Using PBEsol in VASP, I calculate the shear modulus of 11 crystals that contain oxygen one by one until one comes to 102.42 GPa, within 3.00 GPa.

Before starting, I list the formation energy of the candidates, which earlier calculations have already provided.

```
candidate          structure  formation energy (eV/atom)
TiSiO4                   I-4                       -2.96
Li3BiO4                I-42m                       -1.57
ZrO2                P4_2/mnm                       -3.49
CaZnO2              I4_1/amd                       -2.20
Ba2TiSnO6               Amm2                       -2.77
ZrHfTiSiO8              Imm2                       -3.18
CdHgO2                  R-3m                       -0.73
Li3In2CoO6              C2/m                       -1.69
BaTiO3      cubic perovskite                       -3.22
TiSnPb2O6              Fm-3m                       -1.94
Hf2SiGeO8                I-4                       -3.00
```

I choose the candidates using a trend from earlier results: among crystals that contain oxygen, the shear modulus is mostly lower where the formation energy is higher. The first candidate is CaZnO2, and its shear modulus comes out as 62.15 GPa. This is too low, so I take a crystal with a lower formation energy next: ZrHfTiSiO8, whose formation energy is -3.18 eV/atom. It gives 103.35 GPa. So this crystal is the one I wanted, and I stop here.